**The mean nearest-neighbour distance of PdPtSiGe (Pm) as a function of biaxial strain in the (001) plane**

This section determines the biaxial strain in the (001) plane at which PdPtSiGe (Pm) attains a mean nearest-neighbour distance of 2.4663 Å, within 0.0004 Å, using PBEsol calculations carried out in VASP. Calculations are available at 0, +0.5, +1 and +1.5 % and at no other settings.

At +0.5 %, the starting point, the result is 2.4613 Å. The value so far is too low. Since stretching a crystal usually moves its atoms apart, the next setting is +1 %, which gives 2.4640 Å.

A linear estimate from the last two results puts the target near +1.43 %. The closest setting that can be used is +1.5 %, where the result is 2.4665 Å. With this result inside the tolerance, the search stops here, having taken three runs.